The band gap of crystals of space group R3c and the search for a target value

Which of 11 crystals of space group R3c has a band gap of 4.76 eV, within 0.20 eV? We calculated the band gap with PBE in FLEUR MaX-R8.1, one candidate at a time. All structures were first relaxed with LDA.

The table lists the mean atomic mass of each candidate, which was already known.

| candidate | mean atomic mass (u) |
|---|---|
| YScO3 | 36.37 |
| AlGaO3 | 28.94 |
| ScInO3 | 41.55 |
| AlGaS3 | 38.58 |
| TiIrO3 | 57.62 |
| ScAlO3 | 23.99 |
| GaInS3 | 56.14 |
| LiNbO3 | 29.57 |
| LuGaO3 | 58.54 |
| TiRuO3 | 39.39 |
| GaInO3 | 46.51 |

The choice of candidates followed a trend from earlier results for crystals of space group R3c. In these, the band gap mostly falls as the mean atomic mass rises. The first calculation, for AlGaS3, gives 1.79 eV. The result falls short of the target. AlGaO3, with its lower mean atomic mass of 28.94 u, gives 4.24 eV. The value is too low. The next candidate, ScAlO3, has a lower mean atomic mass of 23.99 u and gives 4.85 eV. Its value matches 4.76 eV within the tolerance, so this crystal is the one we looked for.